The bulk modulus of crystals that contain tantalum and a search for a target value

Here we search 14 crystals that contain tantalum for a bulk modulus of 178 GPa. The tolerance is 5 GPa. We calculate one candidate after the other with PET-MAD-S 1.6 in UPET. Here is the formation energy of each candidate, as found in earlier calculations.

| candidate | structure | formation energy (eV/atom) |
|---|---|---|
| TaNb6N7 | R-3m | −1.12 |
| TiTaSi2 | Pmm2 | −0.38 |
| TaNbN2 | P4/mmm | −1.06 |
| HfTi2TaSi8 | Pm | −0.50 |
| Zr2HfTa2N5 | R-3m | −1.58 |
| Ta2Nb3N5 | R-3m | −1.08 |
| Ta4Nb4As3P5 | Pm | −0.93 |
| TiTaVSi6 | P2 | −0.48 |
| Ta3Mo5 | Pmmm | −0.11 |
| TaAl6W | C2/m | −0.30 |
| TaWMoN3 | Amm2 | −0.65 |
| TiTa2NbAl12 | Pmmm | −0.42 |
| TaNb3P4 | C2 | −1.08 |
| HfTa2Si6 | C222 | −0.46 |

Among crystals that contain tantalum, a higher formation energy mostly goes with a lower bulk modulus, according to earlier results. That helps us pick the next candidate. First candidate: TaNb6N7. Its bulk modulus is 249 GPa. This is too high, so we go to a crystal with a higher formation energy. That is TaWMoN3, with −0.65 eV/atom. Its result is 284 GPa. This is further from the target than before, even though TaWMoN3 was chosen by the rule of thumb. Clearly the formation energy is not the only thing that matters. We keep going. We are above the target. So we look for a higher formation energy. Ta3Mo5, at −0.11 eV/atom, gives 176 GPa. So the search ends here, after three runs. This is the crystal we wanted.